Volume per atom of CoPtIrRuSi8 (Pmm2) as a function of biaxial strain in the (001) plane

Which biaxial strain in the (001) plane brings the volume per atom of CoPtIrRuSi8 (Pmm2) to 14.74 Å³? We accept results within 0.02 Å³. Each run is done with UPET 0.3.1 at the PET-OMat-S level. Runs are only possible at -2.4, -1.2, 0, +1.2 and +2.4 %.

At 0 %, the first calculation gives 15.01 Å³. So far the result is too high. From physics, stretching a crystal usually gives it more volume. The next setting is chosen on the side this points to. −1.2 % gives 14.86 Å³.

From a linear estimate, the target lies at about −2.2 %. We pick −2.4 %, the nearest available setting, and get 14.73 Å³. This value is close enough to the target of 14.74 Å³. The search took three runs.